## Finding the share of Al replaced by Sc that gives AlN (zinc blende) a wanted transverse speed of sound

At which share of Al replaced by Sc does the transverse speed of sound of AlN (zinc blende) reach 3.814 km/s, within 0.090 km/s? This is answered with HSE06 calculations in the unnamed plane-wave code. The calculations are limited to 0, 25, 50, 75 and 100 %, and no other settings are possible.

A first calculation at 25 % gives 5.170 km/s. That is higher than wanted, but from one run the direction is unclear. A run at 75 % gives 4.067 km/s. Not far enough yet. The next setting, 100 %, lies further in the same direction and gives 3.849 km/s. That is close enough to the target 3.814 km/s, and the search ends after three runs.

Below is the full list of runs, in the same order as they were made.

```
share replaced (%)  transverse speed of sound (km/s)
25                                             5.170
75                                             4.067
100                                            3.849
```